### Progress on finding the strain along [100] under uniaxial stress that gives GaIn3Te2Se2 (Cm) the wanted volume per atom

Using PBE+D3(BJ) in VASP 6.6.1, we searched for the strain along [100] under uniaxial stress that brings the volume per atom of GaIn3Te2Se2 (Cm) to 31.06 Å³, with a tolerance of 0.02 Å³. The set of settings we were able to run comprises -1.5, -1, -0.5 and 0 % and nothing else.

The first run, at 0 %, gave 31.32 Å³. The value obtained so far was too high, and since stretching a crystal usually gives it more volume, the search moved to -1 %, which gave 31.12 Å³.

The last two runs, joined by a straight line, point to about -1.30 %. At -1.5 %, the nearest setting we could use, the calculation gave 31.02 Å³. The search ended without a setting that meets the tolerance. The target of 31.06 Å³ lies between the results for the neighbouring settings -1.5 % and -1 %, but neither comes close enough, and the nearer of the two is -1.5 % with 31.02 Å³. A straight line between the two results reaches the target at about -1.30 %.